This section locates the biaxial strain in the (11-20) plane at which the calculated density of Si4Ge5Sn (R3m) equals 4.262 g/cm³, within 0.010 g/cm³. All runs use PBE in VASP. Calculations are available only at -2, -1, 0, +1 and +2 %.

The search begins at 0 %, with a result of 4.207 g/cm³. The value obtained so far is too low. It is known that stretching a crystal usually lowers its density, so the search moves to −2 % and obtains 4.330 g/cm³.

The last two results, joined by a straight line, meet the target at roughly −0.9 %. At −1 %, the nearest setting, the calculation yields 4.269 g/cm³. This lies within the tolerance, and the search ends after three runs.